At which biaxial strain in the (001) plane does the Fermi velocity of Ca2LiMg (Heusler) reach 4.916 ×10⁵ m/s, within 0.007 ×10⁵ m/s? Calculations with PBE in CP2K 2026.2 answer this. Each run must use one of the following settings: -1.5, -1, -0.5 and 0 %.

At 0 %, the first calculation gives 4.932 ×10⁵ m/s.

Result of the first run, at the edge of the range: too high. The search therefore moves to the only side left and runs -1 %, obtaining 4.853 ×10⁵ m/s.

Since the results at -1 % and 0 % bracket the target, -0.5 % is tried next and gives 4.897 ×10⁵ m/s.

No setting meets the tolerance. -0.5 % and 0 % are neighbours whose results bracket 4.916 ×10⁵ m/s, and the closer of the two is 0 % at 4.932 ×10⁵ m/s. Linear interpolation places the target near -0.23 %.